### Screening crystals that contain cobalt for a given longitudinal speed of sound

Using SevenNet-l3i5 in SevenNet, we calculate the longitudinal speed of sound of 16 crystals that contain cobalt one by one until a value of 5.41 km/s, within 0.08 km/s, is found. For each candidate, the mean nearest-neighbour distance from earlier calculations is given below.

```
candidate   structure  mean nearest-neighbour distance (Å)
CoNiRu2          P2/m                                2.584
Ta2Co9W         P-3m1                                2.531
MgCo4Ge         P-6m2                                2.394
MnCoNiPt         Pmm2                                2.498
CoNiCu           I4mm                                2.477
Al7Co5Pt2        P2/m                                2.463
Cr4FeCoB4        P4/m                                2.035
Al2Co9Ge        P-3m1                                2.519
Mn2CoO3         P-3m1                                2.202
ZrCoP           P-62m                                2.466
MnCoNi3Pd3      P-4m2                                2.599
Hf3Co2Ge3        Cmcm                                2.517
NdCoNi2B4          Pm                                2.020
Co3Ni3Pt2        P4mm                                2.546
CoNiB            Ima2                                2.119
CoNiCuGe2          Pm                                2.412
```

Among crystals that contain cobalt, a larger mean nearest-neighbour distance mostly goes with a lower longitudinal speed of sound, according to earlier results. The search uses this trend.

As the first candidate, MnCoNi3Pd3 has a longitudinal speed of sound of 5.21 km/s. Since the result falls short of the target, the next candidate has a smaller mean nearest-neighbour distance. This is Co3Ni3Pt2 (2.546 Å), which gives 5.34 km/s. This crystal is therefore the one sought, found after two runs.